Pressure as a route to a target mean nearest-neighbour distance in CuAgCl2 (P-4m2)

The question is at which pressure the mean nearest-neighbour distance of CuAgCl2 (P-4m2) reaches 2.337 Å, within 0.002 Å. Calculations with PBEsol in GPAW answer it. Calculations are available only at 0, 1, 2, 3 and 4 GPa, so the answer must be chosen from these settings.

The search begins at 1 GPa with a value of 2.349 Å.

The value so far is too high. Since pressure usually brings the atoms closer together, the next run uses 2 GPa, which gives 2.336 Å.

The target of 2.337 Å is thereby reached within the tolerance, after two runs in total.

An interpolation between runs gives about 1.92 GPa as the setting for exactly 2.337 Å.